Finding the thickness of a film with (11-20) faces that gives ZnHg2SeS2 (P3m1) the wanted ionisation energy

At which thickness of a film with (11-20) faces does the ionisation energy of ZnHg2SeS2 (P3m1) come to 5.913 eV, within 0.002 eV? We answer this with r2SCAN+D3(BJ)-ATM calculations in the unnamed plane-wave code. Before these calculations, all structures were relaxed with PBE. We can only run the calculation at 4.2, 6.2, 8.3 and 10.4 Å.

The first run, at 8.3 Å, gives 5.906 eV. Too low so far. Since one run gives no direction, we add a run at 6.2 Å and get 5.912 eV. With that, the result is within the tolerance and the search is done.